Calculations with SevenNet-0 in SevenNet are used to find the share of Mg replaced by Ca at which Mg4OF6 (P4_2/nmc) has a volume per atom of 10.8 Å³, to within 0.2 Å³. No settings other than 0, 12.5, 50, 75 and 100 % were considered in the runs.

At 50 %, the first run yields 13.0 Å³. The value exceeds the target, but the direction of change cannot be told from a single run. A further run at 100 % gives 14.9 Å³. The last step went the wrong way, so 0 %, on the other side, is tried next. It gives 10.7 Å³. With this, the tolerance is satisfied. In total, three runs were made.